We look for the pressure at which Ge5Sn (Cm) has a lattice parameter c of 9.72 Å, within 0.01 Å. The runs use r2SCAN in VASP 6.6.1. Runs can be carried out at 0.5, 1, 1.5 and 2 GPa and at no other setting.

A first calculation at 1 GPa returns 9.77 Å. With the value too high, the next setting is chosen on the side indicated by physics: pressure usually shortens the lattice parameters. This gives 1.5 GPa, with the result 9.75 Å.

A line through the last two points meets the target at about 2.25 GPa. The run at 2 GPa, the nearest setting, yields 9.72 Å. The tolerance is met, so no further run is needed.